We search for the strain along [001] under uniaxial stress at which the maximum zone-centre phonon frequency without LO shift of NbH2 (fluorite) equals 1308.1 cm⁻¹ within 0.7 cm⁻¹, using PBEsol in the unnamed plane-wave code. Runs can only be done at -2.4, -1.2, 0, +1.2 and +2.4 %. Nothing in between is available.

At 0 %, the first calculation yields 1300.2 cm⁻¹.

Too low so far, and one run alone gives no direction. At -1.2 %, the second run yields 1306.0 cm⁻¹.

The target is still ahead in the same direction. At -2.4 %, the result is 1309.4 cm⁻¹.

Between the neighbouring settings -2.4 % and -1.2 % the result passes 1308.1 cm⁻¹, yet neither lands within the tolerance. -2.4 % is nearer, at 1309.4 cm⁻¹. By straight-line interpolation, the target would be reached at about -1.9 %.

Each run described in this section is given in the table, ordered by when it was made.

```
strain (%)  max. phonon at Γ, no LO shift (cm⁻¹)
0                                         1300.2
-1.2                                      1306.0
-2.4                                      1309.4
```